The task: among 15 point defects in crystals that contain nitrogen, find one with a defect formation energy of 5.84 eV, give or take 0.30 eV. Each candidate is calculated separately with PBEsol, using VASP. From earlier calculations we already know the outward shift of the neighbours of every candidate:

```json
[
  {"candidate": "Li2SnN2", "crystal structure": "P-3m1", "defect": "Sn vacancy, cell of 29 atoms", "mean outward shift of neighbours (Å)": 0.237},
  {"candidate": "Zr3HfNbN5", "crystal structure": "Cm", "defect": "N vacancy (next to 1 Hf and 5 Zr), cell of 29 atoms", "mean outward shift of neighbours (Å)": 0.050},
  {"candidate": "Al2Ga2InN5", "crystal structure": "Cm", "defect": "Al vacancy (site 2 of 2), cell of 29 atoms", "mean outward shift of neighbours (Å)": 0.245},
  {"candidate": "Sc5GaN6", "crystal structure": "C2/m", "defect": "N vacancy (site 2 of 2), cell of 35 atoms", "mean outward shift of neighbours (Å)": 0.064},
  {"candidate": "Zr3Si3N8", "crystal structure": "R3", "defect": "Si vacancy, cell of 27 atoms", "mean outward shift of neighbours (Å)": 0.435},
  {"candidate": "Ta6CN2", "crystal structure": "P312", "defect": "N vacancy (site 2 of 2), cell of 26 atoms", "mean outward shift of neighbours (Å)": 0.011},
  {"candidate": "TaWN2", "crystal structure": "P-6m2", "defect": "W-on-Ta antisite, −1.2% biaxial strain in the (0001) plane, cell of 36 atoms", "mean outward shift of neighbours (Å)": -0.005},
  {"candidate": "Al3BN4", "crystal structure": "P-42m", "defect": "Al vacancy (site 1 of 2), +2.4% biaxial strain in the (001) plane, cell of 31 atoms", "mean outward shift of neighbours (Å)": 0.183},
  {"candidate": "Al7GaN8", "crystal structure": "Pmm2", "defect": "Al vacancy (site 4 of 5), cell of 31 atoms", "mean outward shift of neighbours (Å)": 0.241},
  {"candidate": "Hf2CN", "crystal structure": "P2/m", "defect": "Hf vacancy (site 1 of 4), cell of 23 atoms", "mean outward shift of neighbours (Å)": 0.095},
  {"candidate": "YScAl2N4", "crystal structure": "P2/m", "defect": "Al-on-Y antisite, cell of 32 atoms", "mean outward shift of neighbours (Å)": -0.150},
  {"candidate": "Si5Ge7N16", "crystal structure": "P1", "defect": "N vacancy (site 10 of 16), cell of 27 atoms", "mean outward shift of neighbours (Å)": -0.072},
  {"candidate": "HfMoN2", "crystal structure": "P-6m2", "defect": "N vacancy (next to 2 Hf and 3 Mo), cell of 31 atoms", "mean outward shift of neighbours (Å)": 0.067},
  {"candidate": "ScAlN2", "crystal structure": "Cm", "defect": "N vacancy (site 1 of 6), cell of 35 atoms", "mean outward shift of neighbours (Å)": 0.070},
  {"candidate": "HfTiN2", "crystal structure": "P2/m", "defect": "Hf vacancy (site 2 of 2), cell of 23 atoms", "mean outward shift of neighbours (Å)": 0.082}
]
```

Among point defects in crystals that contain nitrogen, a larger outward shift of the neighbours has mostly gone with a higher defect formation energy in earlier results, which tells us where to look. Starting with the N vacancy in ScAlN2, we get 3.90 eV. Since the result is too low, the Al vacancy in Al3BN4 comes next. Its outward shift of the neighbours of 0.183 Å is larger. The calculation gives 8.08 eV. Using a linear estimate through the last two points, we aim for an outward shift of the neighbours of about 0.122 Å. That leads us to the Hf vacancy in Hf2CN, with 0.095 Å, and the result is 5.81 eV. So this crystal is the one we were looking for.